# AlB2N3 (Cmc2_1): pressure required for a target lattice parameter c

The lattice parameter c of AlB2N3 (Cmc2_1) is to be brought to 4.3361 Å (tolerance 0.0050 Å) by varying the pressure. Each run uses r2SCAN in VASP 6.6.1. The calculations can be done at 0, 4, 8, 12 and 16 GPa and at no other settings.

Run 1, at 0 GPa, gives 4.3624 Å.

Value too high at this point. Because pressure usually shortens the lattice parameters, the correction points toward 4 GPa. Run at 4 GPa: 4.3369 Å.

The target was 4.3361 Å, and this result is within tolerance. Done.